### Density across crystals of space group P4mm: a search for a target value

The target is a density of 7.0 g/cm³, with a tolerance of 0.3 g/cm³. We compute candidates from 9 crystals of space group P4mm one after the other, using PBE in CP2K 2026.2.

For each candidate we already know the mean atomic mass, given below:

| candidate | mean atomic mass (u) |
|---|---|
| Al3CoPtIr | 87.9 |
| Pd2SiGe | 78.4 |
| ScTaGe2Te2 | 104.4 |
| Sr2HfTiO6 | 49.8 |
| Zn2Ni2AsP | 59.0 |
| Al4NiRhIr2 | 81.7 |
| Ca4ZnBi | 72.4 |
| NbAlCoRu | 70.0 |
| LiZnAl | 33.1 |

The choice follows a trend seen in earlier results for crystals of space group P4mm. Those with a higher mean atomic mass mostly also have a higher density.

The search opens with Sr2HfTiO6. Its density is 6.2 g/cm³. Since the result is too low, we go to a higher mean atomic mass: Zn2Ni2AsP, at 59.0 u, gives 7.1 g/cm³. That is within the tolerance, so the search has found its crystal.